### TaMo5 (P2/m): finding the strain along [010] under uniaxial stress for a given volume per atom

Which strain along [010] under uniaxial stress gives TaMo5 (P2/m) a volume per atom of 15.855 Å³, within 0.010 Å³? Runs with EAM in LAMMPS 22 Jul 2025 settle this. Calculations can only be run at the following settings: -1.5, 0, +1.5 and +3 %.

We start at 0 % and obtain 15.939 Å³.

So far the result is too high, and stretching a crystal usually gives it more volume. This points to −1.5 %, where we obtain 15.850 Å³.

That lies within the tolerance, and the search is complete after two runs.